The density of NiCu2Sn (Pmmn) is to reach 9.06 g/cm³, within 0.02 g/cm³, by choice of the biaxial strain in the (001) plane. Runs use PET-MAD-S 1.6 in UPET. The available settings are limited to 0, +1.5, +3 and +4.5 %.

Starting at 0 % gives 9.44 g/cm³. The value so far is too high. Since stretching a crystal usually lowers its density, the next run uses +3 %, which gives 9.18 g/cm³.

By a straight line through the last two runs, the target lies near +4.4 %. At +4.5 %, the nearest available setting, the result is 9.05 g/cm³. This is within the tolerance. The search is complete after three runs.